Candidates for a given minimum direct gap among crystals of space group I4mm that contain oxygen

The question addressed is which of 12 crystals of space group I4mm that contain oxygen has a minimum direct gap of 2.3 eV, within 0.1 eV. The minimum direct gap is calculated one candidate at a time with SCAN in VASP 6.6.1. Prior to these calculations, all structures were relaxed with PBEsol. For all candidates, the mean atomic mass is known in advance. The values are given in the following table.

```
candidate  mean atomic mass (u)
TaNbO5                       51
ZrMoO5                       38
TiWO5                        45
LaScCdO4                     51
TaSbO5                       55
W3MoO12                      52
ZrGe2SnO6                    45
BaBiBrO2                     92
ZrTiPb2O6                    65
HfSnPb2O6                    81
ZrSnPb2O6                    72
ZrWO5                        51
```

Earlier results for crystals of space group I4mm that contain oxygen show that those with a higher mean atomic mass mostly have a larger minimum direct gap. This trend is used to guide the choice of candidates.

A first calculation was made for HfSnPb2O6, giving 3.0 eV.

Since the result was too high, ZrTiPb2O6 was chosen next for its lower mean atomic mass of 65 u. A value of 3.0 eV was obtained.

That is too high, so the next candidate should have a lower mean atomic mass: W3MoO12, with a mean atomic mass of 52 u. It gives 0.6 eV.

A linear estimate from the last two results places the target near a mean atomic mass of 61 u. The closest remaining candidate is TaSbO5, at 55 u, for which 2.4 eV was obtained.

With this result, the crystal sought is identified, and the search is stopped.